Here the question is which of 11 crystals of space group R3 that contain sulfur reaches a lattice parameter a of 6.439 Å, within 0.020 Å. The candidates are calculated with rev-vdW-DF2 in VASP, one at a time. The mean atomic mass is already known for every candidate and is listed in the table below.

| candidate | mean atomic mass (u) |
|---|---|
| VP2S6 | 33.92 |
| SnBiPS6 | 61.22 |
| VSb2S6 | 54.09 |
| Ni2P2Se3S3 | 51.24 |
| Co2P2Se3S3 | 51.29 |
| Hf3Se5S | 106.93 |
| VS6N2 | 30.15 |
| Mn2P2Se3S3 | 50.49 |
| TiTaSnS6 | 59.99 |
| Ni2Sb2Se3S3 | 69.40 |
| Ni2Bi2Se3S3 | 86.84 |

For crystals of space group R3 that contain sulfur, a higher mean atomic mass has mostly gone together with a larger lattice parameter a in earlier results. We use this to decide which candidate to try. For the first candidate, Co2P2Se3S3, the lattice parameter a is 5.995 Å. Below the target: a higher mean atomic mass is needed, and Ni2Bi2Se3S3, at 86.84 u, gives 6.340 Å. That is too low, so the next candidate should have a higher mean atomic mass: Hf3Se5S, at 106.93 u. It gives 6.431 Å. That is close enough to 6.439 Å, and the search ends with this crystal.